Search for a given maximum zone-centre phonon frequency without LO shift among crystals of space group Pm

The target is a maximum zone-centre phonon frequency without LO shift of 593 cm⁻¹, within 10 cm⁻¹, among 10 crystals of space group Pm. Each candidate is calculated in turn with SevenNet-0+D3(BJ), using SevenNet. Below, the candidates appear with their mean atomic mass, which is known in advance.

```
candidate    mean atomic mass (u)
Ga2BiSbTe6                  123.6
SiGeSn2O8                    38.8
Mg3Zn4CdO8                   35.9
In8As3P5                     81.1
Mo4TeSe7                     88.7
MgHg3Se4                    117.7
Ga3In5Se5S3                  79.6
Mo4Te3Se5                    96.8
Ga3InSe2S2                   68.3
HfSn3SeS7                    69.8
```

In earlier results for crystals of space group Pm, crystals whose mean atomic mass is higher mostly had a lower maximum zone-centre phonon frequency without LO shift. The search follows this rule within the family.

The search opens with Ga3InSe2S2, whose maximum zone-centre phonon frequency without LO shift comes out as 302 cm⁻¹.

With the result too low, Mg3Zn4CdO8 is chosen for its lower mean atomic mass of 35.9 u. It returns 588 cm⁻¹.

With this result, the crystal sought has been found, and the search stops after two runs.